Among 10 films that contain bismuth, we look for one with a work function of 4.032 eV within 0.030 eV. The work function is calculated for one candidate at a time with PBE in VASP 6.6.1.

For each candidate, the mean nearest-neighbour distance has been calculated before. These values are summarised in the table that follows.

| candidate | crystal structure | film | mean nearest-neighbour distance (Å) |
|---|---|---|---|
| In3BiSb2(100) | – | 7 Å, Sb at the surface | 3.132 |
| Ba2InBi(010) | Amm2 | 10.6 Å | 3.360 |
| InAu2BiSb2(11-20) | R3m | 7.0 Å | 2.767 |
| ZrInCuBi(100) | P4/nmm | 4.2 Å | 2.757 |
| MgZr2TiBi2(100) | Immm | 8.3 Å | 2.977 |
| PdBi2(100) | I4/mmm | 6.7 Å | 2.831 |
| PtBi2(001) | Pa-3 | 13.7 Å | 2.775 |
| In5Bi3P2(100) | – | 12 Å, P at the surface | 2.844 |
| Lu2BiP(001) | – | 12 Å, P at the surface | 2.830 |
| AlNiPdBi(100) | Pmn2_1 | 12.5 Å | 2.543 |

Earlier results are available for films that contain bismuth. They show that the work function mostly falls as the mean nearest-neighbour distance rises, so a larger mean nearest-neighbour distance points to a smaller work function. This guides the selection. For Lu2BiP(001), the first candidate, the work function is 3.601 eV. The value lies below the target. The next choice is AlNiPdBi(100), with a smaller mean nearest-neighbour distance of 2.543 Å. It gives 4.371 eV. A linear estimate from the last two results places the target near a mean nearest-neighbour distance of 2.669 Å. The closest remaining candidate is ZrInCuBi(100), at 2.757 Å, which gives 4.365 eV. The result is above the target. A larger mean nearest-neighbour distance is chosen next: PtBi2(001), with 2.775 Å, which gives 4.068 eV. By the search rule and the results so far, the wanted crystal should have a mean nearest-neighbour distance from 2.775 Å to 2.830 Å. Among the untried candidates, none has a mean nearest-neighbour distance in this range. The search therefore ends here. The closest result is 4.068 eV, obtained for PtBi2(001).